### Distance to the site's neighbours of LuVO4 (I4_1/a) as a function of share of O replaced by Se

For LuVO4 (I4_1/a), the share of O replaced by Se that gives a distance to the site's neighbours of 2.2420 Å within 0.0080 Å is determined with r2SCANh+SOC, using the unnamed code. Runs are restricted to 0, 3.12, 6.25 and 12.5 %.

The first run, at 3.12 %, gives 2.2131 Å. The value lies below the target. To establish the direction, a further run is made at 12.5 %, which gives 2.2606 Å. By linear estimate, the target should be reached at about 8.8 %. The next run is therefore made at 6.25 %, which gives 2.2417 Å. The tolerance is met, and the search is concluded after three runs.

All runs described above are listed below in the order in which they were made.

| share replaced (%) | mean distance to neighbours (Å) |
|---|---|
| 3.12 | 2.2131 |
| 12.5 | 2.2606 |
| 6.25 | 2.2417 |